### Finding a crystal with a chosen density among crystals that contain platinum

Which of 8 crystals that contain platinum has a density of 18.58 g/cm³, within 0.30 g/cm³? To answer this, the density is calculated for one candidate at a time with EAM in LAMMPS 22 Jul 2025.

The mean atomic mass of each candidate is already known and is listed below.

```
candidate           mean atomic mass (u)
FeNi2Pt (Imma)                      92.1
Fe5Co6CuPt2 (P4mm)                  77.6
Co5CuPt2 (P3m1)                     93.5
CoCu5AgPt (Pmm2)                    85.0
Co2Ni2Pd3Pt (Amm2)                  93.7
Fe2Co3Ni2Pt (Pmmm)                  75.1
Au5Pt3 (R-3m)                      196.3
Fe3Co4Ni4Pt (Pmm2)                  69.4
```

The choice is guided by earlier results for crystals that contain platinum: within that group, those with a higher mean atomic mass mostly show a higher density.

1. The search starts with Fe2Co3Ni2Pt, which gives 10.90 g/cm³.
2. The result is below the target, which points to a crystal with a higher mean atomic mass. Au5Pt3, whose mean atomic mass is 196.3 u, gives 20.13 g/cm³.
3. This is too high, so the next candidate has a lower mean atomic mass: Co2Ni2Pd3Pt, with 93.7 u. It gives 11.97 g/cm³.

The search was closed after three runs without a match. On the results so far and the rule guiding the search, the crystal sought should have a mean atomic mass between 93.7 u and 196.3 u, yet none of the untried candidates falls within that interval. The closest value found was that of Au5Pt3, at 20.13 g/cm³.